Which of 10 crystals that contain silver has a volume per atom of 24.2 Å³, within 0.4 Å³? The volume per atom is calculated for one candidate at a time, with PBE+U in VASP 6.6.1.

The mean atomic mass of each candidate is already known. It is listed below.

| candidate | mean atomic mass (u) |
|---|---|
| Gd2Ag3Ru (P6_3/mmc) | 123 |
| V6Ag3O13 (C2/m) | 38 |
| CrAg3O3 (P4_2/mnm) | 61 |
| Cr3NiAg4O8 (P2/m) | 48 |
| Gd3Cd6Ag2 (Im-3m) | 124 |
| V2MnAg6F18 (P-1) | 42 |
| Ti2V6AgO13 (P1) | 33 |
| Cr3AgO6 (C2/m) | 36 |
| Mn3AgF7 (Imma) | 37 |
| VAg2AsO6 (P-1) | 44 |

The search was guided by earlier results for crystals that contain silver. In these, the volume per atom is mostly larger where the mean atomic mass is higher.

The first candidate is Cr3AgO6. Its volume per atom is 14.4 Å³. The value is too low. The search moves to a higher mean atomic mass. Gd2Ag3Ru, with 123 u, gives 20.9 Å³. This lies below the target. A higher mean atomic mass is needed. Gd3Cd6Ag2 has 124 u and gives 24.2 Å³. The crystal meets the condition. The search took three runs.